To find which of 15 crystals of two elements has an electronic permittivity of 3.3 within 0.3, I calculated the candidates one by one using VASP 6.6.1 at the PBE level.

Earlier calculations give the band gap for every candidate, as shown below.

| candidate | band gap (eV) |
|---|---|
| RbI (rock salt) | 3.770 |
| B6As (R-3m) | 2.636 |
| TiO2 (P2_1/c) | 2.341 |
| SrSe (rock salt) | 2.233 |
| AgBr (rock salt) | 0.687 |
| SiO2 (I4_1/amd) | 5.765 |
| RbF (CsCl type) | 5.888 |
| AlCl3 (P321) | 2.526 |
| SiO2 (R32) | 5.556 |
| SiO2 (P4_2/mnm) | 5.013 |
| HfO2 (P4_2/nmc) | 4.683 |
| YbSe (rock salt) | 1.951 |
| WN2 (P-6m2) | 1.077 |
| LiF (wurtzite) | 7.608 |
| BeS (rock salt) | 0.974 |

The choice was guided by earlier results for crystals of two elements, in which a larger band gap mostly came with a lower electronic permittivity.

I began with BeS, which gave 9.0. This is too high, so I turned to a crystal with a larger band gap: HfO2, whose band gap is 4.683 eV. It gave 5.0. A straight line through the last two results put the target at a band gap of about 6.259 eV. Of the remaining candidates, RbF came nearest (5.888 eV) and gave 2.3. I estimated the required band gap at about 5.442 eV with a straight line through the last two points. SiO2 (R32), at 5.556 eV, was the closest match left and gave 2.1. Against expectation, SiO2 (R32) moved the value away from the target, and the band gap is therefore not the whole story. To bring the value up, I chose SiO2 (P4_2/mnm), whose band gap is smaller at 5.013 eV. Its result was 3.5. This crystal is the one that was sought, and the search ended after five runs.